The task is to find a crystal with a substitution energy of 0.5 eV, within 0.1 eV, among 13 tin-doped crystals that contain gallium. Calculations run one by one with PBEsol in VASP. Table of distances to the site's neighbours, one per candidate, from earlier calculations:

```
candidate,crystal structure,defect,mean distance to neighbours (Å)
Al2GaIn2Sb5,Imm2,"Sn-doped, cell of 30 atoms",2.85
Ga4In2AsP5,Cm,"Sn-doped, cell of 24 atoms",2.54
AlGaAsP,R3m,"Sn-doped, cell of 28 atoms",2.57
Al4Ga2As5P,Cm,"Sn-doped, cell of 36 atoms",2.58
Al2Ga3N5,Cm,"Sn-doped, cell of 30 atoms",2.09
Al2GaInSb4,Amm2,"Sn-doped, cell of 32 atoms",2.88
AlGaPN,P3m1,"Sn-doped, cell of 36 atoms",2.15
AlGa2As2N,Imm2,"Sn-doped, cell of 30 atoms",2.55
ScGaN2,P3m1,"Sn-doped, cell of 36 atoms",2.15
Al3GaSb3As,R3m,"Sn-doped, cell of 32 atoms",2.81
GaB3SbAs3,Pmm2,"Sn-doped, cell of 32 atoms",2.69
Al7Ga,Cmmm,"Sn-doped, cell of 32 atoms",2.95
Al3Ga3As4P2,P3m1,"Sn-doped, cell of 36 atoms",2.60
```

For tin-doped crystals that contain gallium, earlier results link distance to the site's neighbours and substitution energy. A larger distance to the site's neighbours mostly means a lower substitution energy. The next candidate is chosen on that basis.

Candidate 1 is Sn-doped Al2GaIn2Sb5. The calculated substitution energy is 0.7 eV. The value is too high, so the search moves to a larger distance to the site's neighbours. Sn-doped Al2GaInSb4 has 2.88 Å, and its result is 0.7 eV. Too high. So the next pick has a larger distance to the site's neighbours. Sn-doped Al7Ga, with 2.95 Å, gives 0.5 eV. This is the crystal that was looked for. The search ends here.